The aim is to find the pressure giving AlRh (CsCl type) a lattice parameter a of 2.9404 Å, accurate to 0.0020 Å. Each run is a PBEsol calculation in VASP. The runs are restricted to 0, 2.5, 5, 7.5 and 10 GPa. No other settings can be used.

A first calculation at 10 GPa yields 2.9303 Å.

The value so far is too low. Since pressure usually shortens the lattice parameters, the next run moves to 5 GPa, which gives 2.9502 Å.

Drawing a straight line through the last two results puts the target at roughly 7.5 GPa. We therefore run at 7.5 GPa, the closest setting available, and get 2.9400 Å.

That is close enough to the target of 2.9404 Å, and the search stops after three runs.